Calculations with PBEsol in Quantum ESPRESSO 7.5 were used to determine the share of Cl replaced by I at which RbCl (rock salt) attains a lattice parameter a of 6.79 Å, within 0.04 Å. Within this study, runs can be made at 0, 25, 50, 75 and 100 % and at no other setting.

Starting from 75 %, we obtain 7.15 Å. The value exceeds the target, and with a single run the direction is unknown. At 100 %, a second calculation gives 7.29 Å. The linear estimate from the last two runs is about 11 %. Choosing the nearest setting, 0 %, gives 6.54 Å. Linear estimation from the last two results places the target near 33 %, so we ran 25 %, which yields 6.79 Å. Since this result is within the tolerance, no further runs were needed. In total, the search took four runs.